Using PBE in VASP, we search for the strain along [010] under uniaxial stress that brings the uniaxial stress of NbWSi4 (C2/m) to -1.56 GPa, accepting any result within 0.40 GPa. The available settings are -1.5, -0.75, +0.75 and +1.5 %, and any answer must come from this list.

A first run at +1.5 % yields 3.62 GPa. Our current value was too high. Physics helps here: more stretching needs more tensile stress. That fixes the side of the next setting, +0.75 %, and the run there gave 1.80 GPa.

A linear estimate from the two most recent runs gives about -0.63 %. The nearest available setting is -0.75 %, which yields -1.78 GPa. That result falls inside the tolerance, and the search ends after three runs.